This section determines the biaxial strain in the (001) plane at which BaSrZrSnO6 (F-43m) has a minimum direct gap of 3.88 eV, to within 0.03 eV, using PBEsol calculations in VASP. I could run the calculations only at the following settings: -1.2, 0, +1.2 and +2.4 %.

The first run, at 0 %, gave 4.28 eV. Too high a value and no indication of direction led to a second run, at +2.4 %, which yielded 3.89 eV. The result meets the target of 3.88 eV within the tolerance, which ended the search after two runs.